Dependence of the lattice parameter a of SnS2 (I-42d) on share of Sn replaced by Si

For SnS2 (I-42d), we seek the share of Sn replaced by Si at which the lattice parameter a comes to 8.3031 Å within 0.0300 Å, using PBE calculations in GPAW 26.7.0. Calculations are available only at 0, 25, 50, 75 and 100 %, so the answer must be chosen from these settings.

The search begins at 100 % with a value of 7.9923 Å. The opening run, at the outermost setting, returned a value that is too low. The remaining candidates all lie on one side of it, so 75 % follows, with a result of 8.1653 Å. From a linear estimate based on the last two runs, the target should lie near 55 %. The run at 50 %, the nearest available setting, gives 8.3164 Å. With this result inside the tolerance, the search stops.